### Controlling the minimum direct gap of NbReWS6 (single layer) through the biaxial strain in its plane

We searched for the biaxial strain in its plane that brought the minimum direct gap of NbReWS6 (single layer) to 1.24 eV, within 0.01 eV, using r2SCAN calculations performed with VASP. The grid of settings comprised 0, +1.2, +2.4 and +3.6 % only.

At 0 %, the initial calculation yielded 1.49 eV. The starting run was made at the end of the available range, and its value was too high. Only settings on one side were left, and +2.4 % was tried next. It gave 1.32 eV. A straight line through the last two runs reached the target at about +3.5 %. The nearest available setting was +3.6 %, which gave 1.24 eV. This was within the tolerance, and the search ended.

The following table summarizes every run carried out for this section, in chronological order.

```
strain (%)  minimum direct gap (eV)
0                              1.49
2.4                            1.32
3.6                            1.24
```